At what share of As replaced by P does Ga2SbAs (P3m1) have a density of 4.793 g/cm³, within 0.020 g/cm³? This is determined by calculation, using PBE in the unnamed plane-wave code. Only the settings 0, 33.3, 66.7 and 100 % are available for calculation.

The first run, at 66.7 %, gives 4.944 g/cm³. This is too high, and a single run does not show which way to go, so a second run was made at 100 %. It gives 4.802 g/cm³. That lies within tolerance, and no further runs are needed.